Here, 10 crystals of space group P3m1 are candidates for a density of 2.566 g/cm³, with a tolerance of 0.100 g/cm³. Their densities are calculated singly with revPBE+D3(BJ), run in VASP 6.6.1, until one fits. The mean atomic mass is already known for each candidate and is listed in the following table.

```
candidate	mean atomic mass (u)
Ge3Pb	106
Al2Ga3InSb6	92
SiGe3	61
Ge3Sn	84
SrGaGeH	58
BaAlSiH	48
Al2GaAs3	58
Li2BrCl	32
Si3GeO8	24
MgZn5O6	37
```

For crystals of space group P3m1, earlier work suggests a general tendency: where the mean atomic mass is higher, the density is mostly higher as well. The search makes use of this.

The first calculation, for Ge3Pb, yields 6.383 g/cm³.

Since the value is too high, the next candidate should have a lower mean atomic mass. Si3GeO8, with 24 u, gives 2.148 g/cm³.

A linear estimate from the last two results gives a mean atomic mass of about 32 u. Li2BrCl is nearest among those left. Its mean atomic mass is 32 u, and it gives 2.497 g/cm³.

That matches the target of 2.566 g/cm³, so this crystal is the one being looked for.